Which of 10 single layers has a minimum direct gap of 1.12 eV, within 0.03 eV? We calculate the minimum direct gap one candidate at a time with revPBE in GPAW 26.7.0. The table below lists the mean nearest-neighbour distance for each candidate, taken from earlier calculations.

```
candidate	mean nearest-neighbour distance (Å)
MoSe2	2.55
ZrSe2	2.72
ScSbTeSe2	2.84
Sc2Te2Se	2.86
Bi2Te2Se	3.09
WMoSe4	2.55
Sb2Te3	3.07
HfSe2	2.70
SnSe	2.74
ScAsTeSe2	2.77
```

Earlier results on single layers guide the search. In that group, crystals whose mean nearest-neighbour distance is larger mostly have a smaller minimum direct gap.

1. A first calculation for Sb2Te3 yields 0.93 eV.
2. Too low, so we turn to a smaller mean nearest-neighbour distance and pick Sc2Te2Se (2.86 Å). The result is 1.14 eV.

That matches the target 1.12 eV within the tolerance, and the search stops at this crystal after two runs.